# Setting the mean nearest-neighbour distance of NbMoN2 (P-3m1) by biaxial strain in the (10-10) plane

We need the biaxial strain in the (10-10) plane that brings the mean nearest-neighbour distance of NbMoN2 (P-3m1) to 2.186 Å, within 0.002 Å. Runs are made with PBE in the unnamed code. Runs are possible at -2.4, -1.2, 0, +1.2 and +2.4 % only.

Run 1 at 0 % gives 2.198 Å. The value so far is too high. Since stretching a crystal usually moves its atoms apart, the next setting is -1.2 %. It gives 2.185 Å. The run at -1.2 % gives 2.185 Å. This is within tolerance. Done in two runs.